## Finding the strain along [001] under uniaxial stress at which HfSiO4 (I4_1/amd) reached the transverse strain we wanted

We wanted to find the strain along [001] under uniaxial stress at which HfSiO4 (I4_1/amd) had a transverse strain of 0.29 %, give or take 0.03 %. For that we ran HSE06 in VASP 6.6.1. Only the settings -1, -0.5, +0.5 and +1 % are admissible for the calculations.

We started at +1 % and got -0.30 %. Since a crystal that is stretched in one direction usually shrinks across it, and our value was too low, we went to -0.5 % next. It came out at 0.15 %.

Going by a straight line through the two latest results, the target sat at roughly -0.97 %. The closest setting on offer was -1 %, which came out at 0.30 %. This was close enough to 0.29 %, so no further runs were needed.